Minimum direct gap of Y2GaInO6 (R3) as a function of pressure

This section describes a search for the pressure that brings the minimum direct gap of Y2GaInO6 (R3) to 3.13 eV, within 0.01 eV. All runs use WC in SIESTA 5.4.2. All calculations were performed on structures that had been relaxed beforehand with r2SCAN. Runs can be carried out at 0, 4, 8, 12 and 16 GPa only.

At 0 GPa, the starting point, the calculation returns 2.89 eV. At the extreme setting used first, the computed value is too low. The remaining settings lie on a single side, and 4 GPa is taken next. It gives 3.00 eV. A linear estimate based on the last two results places the target near 8.7 GPa. The run is made at the closest available setting, 8 GPa, and yields 3.07 eV. From the last two points, a linear estimate puts the target at roughly 11.4 GPa. Using 12 GPa, the nearest available setting, the calculation gives 3.13 eV. This result is within the tolerance, and the search ends after four runs.